Crystals of space group P-31m screened for a wanted bulk modulus

Among 8 crystals of space group P-31m, we looked for a bulk modulus of 95.9 GPa, within 6.0 GPa. The bulk modulus was computed with PBEsol in VASP for one candidate at a time. Earlier calculations give the volume per atom of every candidate. These values are listed below.

```
candidate	volume per atom (Å³)
CaSb2O6	13.4
PbAs2O6	12.8
CdAs2O6	11.2
Ta2PbO6	14.4
LiGaPb2O6	11.8
CdPb2Cl6	28.3
Ta6CN2	13.3
Al2MoO6	9.3
```

We guided the choice by a trend seen in earlier results for crystals of space group P-31m. Those with a larger volume per atom mostly show a lower bulk modulus.

1. We began with PbAs2O6, which gives 124.4 GPa.
2. To lower the result, we chose Ta2PbO6, whose volume per atom is larger (14.4 Å³). This gives 104.1 GPa.
3. The result exceeds the target. CdPb2Cl6, with its larger volume per atom of 28.3 Å³, gives 38.2 GPa.

The search ended without a match. From the results so far and the search rule, the wanted crystal should have a volume per atom between 14.4 Å³ and 28.3 Å³. None of the untried candidates lies in this range. The closest result was that of Ta2PbO6, with 104.1 GPa.